This search goes through 8 crystals that contain sodium to find a band gap of 1.73 eV, within 0.07 eV. We calculate the band gap with BLYP in Quantum ESPRESSO for one crystal at a time. Before these calculations, the crystal structures were relaxed with PBE. The table below lists the mean atomic mass of each candidate, which is already known:

```
candidate    structure  mean atomic mass (u)
Na2TaNbO6       P4/mmm                    42
Na2VF6            C2/m                    23
Na2Sb2TeS3          Cm                    64
Na2Bi2TeS3          Cm                    86
Na2VF6           P-31m                    23
NaLiAs2F12        R-3m                    25
Na2VF6           P-3m1                    23
Na2BiSbTeS3         Cm                    75
```

Earlier results for crystals that contain sodium show that those with a higher mean atomic mass mostly have a larger band gap, and this guides the choice of the next candidate.

The search starts with Na2VF6 (P-31m), whose band gap comes out as 0.00 eV.

Too low, so we pick a crystal with a higher mean atomic mass, namely Na2TaNbO6 at 42 u. It yields 1.71 eV.

So the search ends here, with the crystal it looks for.